## Tuning the minimum direct gap of InAlSb2 (R3m) by biaxial strain in the (0001) plane

For InAlSb2 (R3m), the biaxial strain in the (0001) plane is varied until the minimum direct gap is 0.38 eV within 0.01 eV. All runs use PBE in FLEUR. The crystal structures had been relaxed with PBEsol before these calculations. The available settings are limited to -0.75, 0, +0.75 and +1.5 %.

At +0.75 % the result is 0.42 eV. Too high. With one run the direction is unknown, so a second run is made at +1.5 %: 0.38 eV. That is close enough to the target, so the search stops here.